## Transverse strain of Al2GaSb3 (I-4m2) as a function of strain along [001] under uniaxial stress

Calculations with PBEsol in VASP 6.6.1 locate the strain along [001] under uniaxial stress that brings the transverse strain of Al2GaSb3 (I-4m2) to -0.31 %, within 0.03 %. Results are available solely for -1, -0.5, +0.5 and +1 %.

At -0.5 % the result is 0.17 %.
With the current value too high, the search moves to +1 %, because a crystal that is stretched in one direction usually shrinks across it. This setting gives -0.32 %.
The result matches the target of -0.31 % within the tolerance, so the search ends after two runs.
Interpolation between the runs places the exact value of -0.31 % at about +0.969 %.